This search targets a density of 4.800 g/cm³ (within 0.009 g/cm³) for AlInAs2 (P3m1), varying the biaxial strain in the (11-20) plane. All runs use r2SCAN in VASP 6.6.1. Runs can be performed at -3, -2, -1 and 0 %, but not at any intermediate setting.

The first calculation, at 0 %, yields 4.739 g/cm³. Because stretching a crystal usually lowers its density, a value that is too low points toward −2 %. That run gives 4.861 g/cm³. A linear estimate from the last two results points to about −1.0 %, so we run at −1 % and obtain 4.800 g/cm³. This lies within the tolerance, which completes the search.